Search for the biaxial strain in the (11-20) plane that gives HgSe (P3_221) a target minimum direct gap

The question is at which biaxial strain in the (11-20) plane the minimum direct gap of HgSe (P3_221) reaches 1.72 eV, within 0.01 eV. Calculations with DD-r2SCANH in VASP 6.6.1 answer it. Structures were not relaxed in this step. They had been relaxed beforehand with r2SCAN+D3(BJ). Runs are possible only at the following settings: -1.5, 0, +1.5 and +3 %.

The first setting is 0 %. It yields 1.64 eV. This value is too low. One run does not show which way to go. A second run is therefore made at −1.5 %. It gives 1.54 eV. By a straight line through the last two points, the target lies near +1.2 %. +1.5 % is the nearest setting available. It yields 1.72 eV. The tolerance is met. The search concludes with three runs in total.